Among 11 crystals of space group Imm2, we look for one with a mean nearest-neighbour distance of 2.59 Å, within 0.01 Å. Each candidate is calculated in turn, using PET-OMat-S in UPET.

The candidates and their known mean atomic masses are as follows.

```
candidate,mean atomic mass (u)
Ta3NbN4,86.5
Al2GaP2N,33.3
Zr2Ti2VN5,39.9
Al3Ga2As3P2,50.7
CoNiRuGe6,72.7
GeAs2Te3S,91.0
V4Ru4N,69.1
MgZn3CdSe5,72.8
ZrHfWN3,82.6
In7As2P3N2,76.8
Co3NiCu,59.8
```

We choose with a rule drawn from earlier results for crystals of space group Imm2: a higher mean atomic mass mostly means a larger mean nearest-neighbour distance.

1. The first candidate is Al3Ga2As3P2, with a mean nearest-neighbour distance of 2.42 Å.
2. The value is below the target, so we turn to a crystal with a higher mean atomic mass. For V4Ru4N, at 69.1 u, the result is 2.14 Å.
3. This is a step in the wrong direction: V4Ru4N departs from the target despite the rule of thumb. So the mean atomic mass does not decide everything, and we carry on. To bring the value up, we pick Ta3NbN4, whose mean atomic mass of 86.5 u is higher. This yields 2.21 Å.
4. Since this falls short, we choose a candidate with a higher mean atomic mass, namely GeAs2Te3S (91.0 u). Its result is 2.59 Å.

The result for GeAs2Te3S, 2.59 Å, lies within the tolerance, so we stop here.